# CoPdO2 (R-3m): adjusting the thickness of a film with (11-20) faces to set the density of states near the Fermi level

To find the thickness of a film with (11-20) faces at which CoPdO2 (R-3m) has a density of states near the Fermi level of 0.57 states/eV per atom (within 0.01 states/eV per atom), I ran PBE calculations in VASP. Only 4.3, 5.7, 7.2 and 8.6 Å are available as settings for the runs.

Starting at 5.7 Å, the result is 0.69 states/eV per atom.

Too high, and one result says nothing about the direction. The next run, at 7.2 Å, gives 0.57 states/eV per atom. The value is acceptably close to 0.57 states/eV per atom, so no further runs are needed.